The band gap across crystals that contain boron and a match to the target

The question was which of these 10 crystals that contain boron reaches a band gap of 0.67 eV, give or take 0.10 eV. I worked through them one by one with r2SCAN+rVV10 in VASP. The structures themselves come from an earlier relaxation with rev-vdW-DF2.

I already had the mean atomic mass for all of them:

```
candidate          mean atomic mass (u)
AlBN2 (Pmm2)                      16.45
B3Sb2N5 (Fmm2)                    34.60
ScAlBN3 (Cmcm)                    20.79
AlB2Sb3 (Fmm2)                    68.98
AlGa2B3N6 (R3)                    23.57
AlIn2B3N6 (P-6)                   31.09
InB7N8 (Cmm2)                     18.91
Ga2B3SbAs6 (P3m1)                 61.93
ScB2N3 (P6_3/mcm)                 18.10
Al2B3N5 (Fmm2)                    15.64
```

I chose with one rule in mind: for crystals that contain boron, earlier results show the mean atomic mass and the band gap mostly move in opposite directions, so a higher mean atomic mass points to a smaller band gap.

1. I began with ScAlBN3 and found a band gap of 0.33 eV.
2. As the last result was too low, the search moved to a lower mean atomic mass and took AlBN2 (16.45 u), giving 3.12 eV.
3. Joining the last two results with a straight line, I expected the target at a mean atomic mass of roughly 20.26 u. So I took InB7N8 (18.91 u) and got 2.83 eV.

I've now made three runs in total and found no crystal that fits. Given the rule I followed in choosing candidates, the results point to a mean atomic mass somewhere from 18.91 u to 20.79 u, yet no remaining candidate sits in that interval. ScAlBN3 came nearest, with 0.33 eV.